The aim is a mean nearest-neighbour distance of 2.547 Å (within 0.030 Å) among 12 crystals that contain titanium. MACE-MPA-0 calculations in MACE treat one candidate at a time. For every candidate, mean atomic mass is known in advance:

<table>
<tr><th>candidate</th><th>mean atomic mass (u)</th></tr>
<tr><td>Hf2TiNb3N6 (P3m1)</td><td>64.0</td></tr>
<tr><td>TiAlCo2 (P4/mmm)</td><td>48.2</td></tr>
<tr><td>Ti2NbPbO6 (P4/mmm)</td><td>49.2</td></tr>
<tr><td>TiTa3Ru2 (P4/mmm)</td><td>132.1</td></tr>
<tr><td>Y2Ti4AgAuO12 (Pm)</td><td>43.3</td></tr>
<tr><td>Ti4AlInN2 (P-6m2)</td><td>45.2</td></tr>
<tr><td>Ti7Al4Ag3 (P4mm)</td><td>54.8</td></tr>
<tr><td>Ti2NiRh (P4/mmm)</td><td>64.3</td></tr>
<tr><td>ZrTiSn2O6 (P4mm)</td><td>47.3</td></tr>
<tr><td>TiNbO4 (I-4m2)</td><td>34.1</td></tr>
<tr><td>Zr2HfTiSi4 (Pmm2)</td><td>65.1</td></tr>
<tr><td>Sr2TiMnO6 (P4/mmm)</td><td>37.4</td></tr>
</table>

For crystals that contain titanium, earlier results show that a higher mean atomic mass mostly goes with a larger mean nearest-neighbour distance. This trend guides the choice of the next candidate.

1. We begin with Ti2NiRh, obtaining 2.631 Å.
2. Next is Ti7Al4Ag3, whose mean atomic mass of 54.8 u is lower. Its result is 2.823 Å.
3. With Ti7Al4Ag3, the rule of thumb based on mean atomic mass fails, and the result moves away from the target. The search continues. A lower mean atomic mass is needed, and TiNbO4 (34.1 u) is calculated next, returning 2.012 Å.
4. From a straight line through the two latest points, the target lies near a mean atomic mass of 47.8 u. We calculate TiAlCo2, at 48.2 u, and obtain 2.529 Å.

This crystal is the one sought, and the search ends after four runs.